**Finding a crystal with a given transverse speed of sound among crystals that contain zirconium**

I wanted to find which of 8 crystals that contain zirconium has a transverse speed of sound of 3.2 km/s, within 0.1 km/s, calculating the transverse speed of sound for one candidate at a time with EAM in LAMMPS. Earlier calculations provide the volume per atom for all candidates. I list them here.

```
candidate            volume per atom (Å³)
MgZr3 (Cu3Au type)                 22.517
Zr2TiAl (P4/mmm)                   20.681
ZrMo2 (cubic Laves)                18.087
ZrFe2 (cubic Laves)                13.675
ZrCo2 (cubic Laves)                13.876
ZrW (Cmmm)                         18.538
ZrAlFe4 (Pmma)                     13.647
ZrTaMo (Cmmm)                      18.334
```

For crystals that contain zirconium, earlier results show that a larger volume per atom mostly goes with a lower transverse speed of sound, and I choose the next candidate on that basis. I began with MgZr3, whose transverse speed of sound I calculated as 2.4 km/s. The result is below the target. Next came ZrMo2, with a smaller volume per atom of 18.087 Å³, which gave 3.2 km/s. This crystal is the one I was looking for.